## Searching bismuth-doped crystals for a target change in volume per atom

Which of 8 bismuth-doped crystals had a change in volume per atom of 1.476 %, within 0.200 %? To find out, we calculated the change in volume per atom of one candidate at a time, using PBEsol in the unnamed code.

Earlier calculations had given us the distance to the site's neighbours for each candidate. The table below lists them.

```
candidate  crystal structure                      defect  mean distance to neighbours (Å)
Ta3Nb5N8                  Pm  Bi-doped, cell of 32 atoms                            2.394
Ti4HgPbC2              P-6m2  Bi-doped, cell of 32 atoms                            3.074
MgSe                wurtzite  Bi-doped, cell of 72 atoms                            2.827
GeNi2O4               spinel  Bi-doped, cell of 28 atoms                            2.298
PbTe               rock salt  Bi-doped, cell of 32 atoms                            3.198
CaWO4                 I4_1/a  Bi-doped, cell of 48 atoms                            2.444
Sn2SeS3                 R-3m  Bi-doped, cell of 24 atoms                            3.091
HfTi3O8                   Cm  Bi-doped, cell of 36 atoms                            2.177
```

We used a trend seen in earlier results for bismuth-doped crystals: those with a larger distance to the site's neighbours mostly had a smaller change in volume per atom. This guided which candidate we picked.

1. The first candidate was Bi-doped CaWO4, and its change in volume per atom came out as 0.634 %.
2. Too low. We moved to a crystal with a smaller distance to the site's neighbours and chose Bi-doped GeNi2O4, at 2.298 Å. Its result was 6.577 %.
3. A straight line through the last two results gave about 2.423 Å for the distance to the site's neighbours we needed. The closest candidate still available was Bi-doped Ta3Nb5N8, at 2.394 Å, and it gave 2.891 %.

The results and the rule behind the search told us that the wanted crystal should have a distance to the site's neighbours between 2.394 Å and 2.444 Å. Since no candidate we had not yet tried lay in that range, we stopped there. Of the crystals we computed, Bi-doped CaWO4 came closest, with a value of 0.634 %.